# A screen of films with (11-20) faces that contain tellurium by ionisation energy

We looked for a crystal among 12 films with (11-20) faces that contain tellurium whose ionisation energy is 5.781 eV, with a tolerance of 0.030 eV. Each candidate was calculated in turn with HSE06@PBE in GPAW 26.7.0. We did not relax the structures in this step. They had already been relaxed with r2SCAN. Here are the band gaps of all the candidates, as found in earlier calculations.

```
candidate          crystal structure   film  band gap (eV)
ZnCdHgTe3(11-20)                P3m1  4.5 Å           2.49
Zn3Te2Se(11-20)                 P3m1  8.5 Å           2.56
CdPbTeS(11-20)                   R3m  6.3 Å           2.50
MgZn2Te3(11-20)                 P3m1  6.5 Å           2.56
MgCdTe2(11-20)                  P3m1  6.9 Å           2.86
ZnCdTeSe(11-20)                  R3m  4.3 Å           2.87
MgPbTeSe(11-20)                  R3m  8.5 Å           2.13
MgHgTe2(11-20)                   R3m  9.2 Å           1.98
ZnCdTe2(11-20)                  P3m1  8.8 Å           2.50
Zn2HgTe3(11-20)                 P3m1  8.8 Å           1.97
MgHgTeSe(11-20)                  R3m  6.7 Å           2.15
Ge2SnTe2Se(11-20)               P3m1  6.3 Å           1.15
```

Among films with (11-20) faces that contain tellurium, earlier results show that a higher ionisation energy is mostly found where the band gap is larger. This guided our choice.

For Ge2SnTe2Se(11-20), our first candidate, we get an ionisation energy of 5.156 eV. The result is too low. MgHgTeSe(11-20), with a band gap of 2.15 eV, is a candidate with a larger band gap, and it gives 5.782 eV. This crystal fits the target of 5.781 eV, and the search ends after two runs.